## Target minimum direct gap of Sc2P3H3O9 (P6_3/m) and the corresponding biaxial strain in the (0001) plane

For Sc2P3H3O9 (P6_3/m), the biaxial strain in the (0001) plane that brings the minimum direct gap to 6.33 eV within 0.01 eV was sought through calculations with HSE03 in the unnamed code. The structures used had been relaxed beforehand with PBE. Results can be obtained at 0, +1.2, +2.4 and +3.6 %, and at no other settings.

The search was begun at 0 %, where 6.42 eV was obtained. With the first run placed at the end of the range and its value found to be too high, the settings on one side were excluded. The calculation at +1.2 % followed and gave 6.38 eV. A linear estimate from the last two runs places the target near +2.7 %. The run was made at +2.4 %, the closest setting available, and gave 6.33 eV. With this, the target was reached to within the tolerance after three runs in total.